This search looks for a crystal with a volume per atom of 20.997 Å³, within 0.600 Å³, among 14 crystals that contain sulfur. Each candidate in turn gets a PET-OMAD-S calculation in UPET 0.3.1.

The mean atomic mass of each candidate is already known and appears in the table below.

```
candidate,mean atomic mass (u)
FeNi4CuS8 (F-43m),44
SiPbS3 (R3c),66
InAuS2 (I-42d),94
ScPb2BiS6 (Fm-3m),86
LiCSN (R3m),16
BaNiS2 (P4/nmm),65
Pb4TeSeS2 (Pm),137
Al2W2SO7 (Imm2),47
KNa2S3 (Amm2),30
Mg3Cu2P2S (P4/mmm),37
Hg2PbSeS2 (I-4m2),125
Pd2TeSe2S (P2_1),88
Tl3AsS3 (R3m),112
YSnSbS4 (I-4m2),65
```

Among crystals that contain sulfur, a higher mean atomic mass mostly goes with a larger volume per atom, according to earlier results. The search uses this to choose among the candidates. For the first candidate, FeNi4CuS8, the calculation yields a volume per atom of 14.448 Å³. The result lies below the target. We move to a higher mean atomic mass and take Pd2TeSe2S (88 u), which yields 22.818 Å³. We next calculate ScPb2BiS6, whose mean atomic mass of 86 u lies nearest to the estimate of about 78 u from a straight line through the last two results. It gives 24.879 Å³. With ScPb2BiS6, the result moves the wrong way despite the rule of thumb. Other factors besides the mean atomic mass matter, and the search goes on. Since the value is too high, the next choice is BaNiS2, with a lower mean atomic mass of 65 u. The calculation returns 20.714 Å³. The search therefore ends with this crystal as the one sought.